### Locating the biaxial strain in the (001) plane at which Ti3NbSi4 (Pmmm) attains a target volume per atom

The aim is to find the biaxial strain in the (001) plane at which the volume per atom of Ti3NbSi4 (Pmmm) reaches 14.788 Å³, within 0.010 Å³. This is determined by a series of PBEsol calculations in CP2K. Calculations are available only at the following settings: 0, +0.5, +1 and +1.5 %.

The search begins at +0.5 %, where the result is 14.678 Å³. The result up to this point is too low. Given that stretching a crystal usually gives it more volume, the setting +1.5 % is examined next. It gives 14.824 Å³. Between +0.5 % and +1.5 % the target must be crossed. The next calculation is accordingly placed at +1 % and gives 14.751 Å³. The settings +1 % and +1.5 % are neighbours, and the target of 14.788 Å³ lies between their results, but neither result is within the tolerance. The closer of the two is +1.5 %, with 14.824 Å³. A linear interpolation between them reaches the target at about +1.25 %.